### Finding the pressure that gives Si5Ge (P2/m) a target lattice parameter c

We determine the pressure at which Si5Ge (P2/m) has a lattice parameter c of 9.51 Å. The tolerance is 0.01 Å. Calculations use SevenNet-0 as implemented in SevenNet 0.13.0. Calculations are available only at 0, 1, 2 and 3 GPa.

We start at 0 GPa. This gives 9.54 Å. The current result is too high. It is known that pressure usually shortens the lattice parameters. This points to 1 GPa, which yields 9.51 Å. The target, 9.51 Å, is thus met within the tolerance. In total the search took two runs.